### A screen of single layers that contain chlorine by electron affinity

To find a crystal with an electron affinity of 5.352 eV, within 0.100 eV, candidates from a set of 10 single layers that contain chlorine are calculated one by one. The calculations use PBEsol in VASP 6.6.1.

The table below lists the band gap of each candidate, taken from earlier calculations.

| candidate | band gap (eV) |
|---|---|
| AgCl | 1.9 |
| Mg3Br4Cl2 | 5.1 |
| NiHgCl4 | 1.2 |
| MgCdICl3 | 3.2 |
| Sb2PICl2 | 1.0 |
| MgHgCl4 | 2.8 |
| InCl3 | 4.0 |
| CdGeCl6 | 2.7 |
| CaGeBr5Cl | 1.8 |
| InCl | 2.6 |

Among single layers that contain chlorine, earlier results suggest that the electron affinity mostly falls as the band gap rises. The search uses this to choose the next candidate. First, NiHgCl4 is calculated. Its electron affinity is 5.572 eV. The last result is too high, so a crystal with a larger band gap is next: CaGeBr5Cl, whose band gap is 1.8 eV. It gives 5.374 eV. With this result the search is complete. It took two runs in total.